### Finding the share of Ti replaced by Cr that sets the maximum zone-centre vibration frequency of TiN (rock salt)

For TiN (rock salt) we seek the share of Ti replaced by Cr that brings its maximum zone-centre vibration frequency to 373.66 cm⁻¹, allowing a tolerance of 8.00 cm⁻¹. The calculations are run with MACE-MPA-0 in MACE 0.3.16. Runs are available at 0, 25, 50 and 100 % only, so the answer must be sought among these settings.

We begin at 0 % and obtain 529.04 cm⁻¹. The opening run, at an extreme setting, gave too high a value. That leaves settings on a single side. Next is 50 %, with a result of 418.93 cm⁻¹. We moved in the right direction but fell short, and the next run is therefore at 100 %. It yields 369.05 cm⁻¹. We are within the tolerance, so the search is complete. Interpolated between the runs, the setting for exactly 373.66 cm⁻¹ comes out at about 95.4 %.